This search sought the pressure giving CaCl2 (rutile) an effective electron mass of 0.87 mₑ, within 0.01 mₑ. All runs used SCAN with VASP. Runs were possible only at 0, 1.5, 3 and 6 GPa.

Run 1 was made at 6 GPa and gave 0.78 mₑ.

The search opened at an extreme setting. The value there was under the target, so the next run moved inward to 3 GPa, which yielded 0.82 mₑ.

A straight line through the last two runs reached the target at about −0.8 GPa. The nearest available setting, 0 GPa, gave 0.88 mₑ.

As this lay within the tolerance, the search stopped here, having used three runs.